The aim is to find the biaxial strain in the (0001) plane at which ZrTiInN (P-6m2) has a density of 7.035 g/cm³, to within 0.010 g/cm³. Calculations were carried out with PBE in the unnamed plane-wave code. The available settings are limited to -2.25, -1.5, -0.75 and 0 %.

The value obtained at 0 %, the starting point, is 6.907 g/cm³.

The result up to this point is too low. Given that stretching a crystal usually lowers its density, the setting -0.75 % is taken next, and it gives 6.972 g/cm³.

According to a straight line through the last two values, the target should be met at roughly -1.48 %. The run at -1.5 %, the nearest setting available, gives 7.040 g/cm³.

The tolerance is satisfied with this run, which concludes the search after three runs.

The complete set of runs, in the order in which they were made, is given in the following table.

```json
[
  {"strain (%)": 0, "density (g/cm³)": 6.907},
  {"strain (%)": -0.75, "density (g/cm³)": 6.972},
  {"strain (%)": -1.5, "density (g/cm³)": 7.040}
]
```